For LiCuO2 (C2/m), the aim is a lattice parameter b of 2.695 Å within 0.001 Å. The pressure is varied, and each setting is calculated with PBEsol in VASP. The available settings for this search are 0, 2.5, 5 and 10 GPa, so the answer has to be taken from these alone.

The first run, at 0 GPa, gives 2.706 Å. Because pressure usually shortens the lattice parameters, a result that is too high tells us which side of the range to try next. We therefore choose 2.5 GPa and obtain 2.699 Å. From a straight line through the latest two values, the target falls at roughly 3.9 GPa. Running the nearest setting, 5 GPa, gives 2.692 Å. Between 2.5 GPa and 5 GPa the result passes the target of 2.695 Å, but neither of these neighbouring settings lands within the tolerance. The best available result is 2.692 Å, from 5 GPa. Linear interpolation places the target at roughly 3.9 GPa.